The target is a density of 6.619 g/cm³ for ZrHfTi2O8 (P422), to within 0.004 g/cm³. The setting varied is strain along [110] under uniaxial stress, and each run uses r2SCAN in VASP. Of all possible settings, only -4.5, -3, -1.5 and 0 % are covered by calculations.

The search begins at 0 %, with a result of 6.539 g/cm³.
The value so far is too low. Since stretching a crystal usually lowers its density, the next setting is -3 %, on the side this points to. It gives 6.596 g/cm³.
The last two runs, joined by a straight line, point to roughly -4.2 %. -4.5 % is the closest setting available and yields 6.622 g/cm³.
The search is complete after three runs, since the result lies within the tolerance.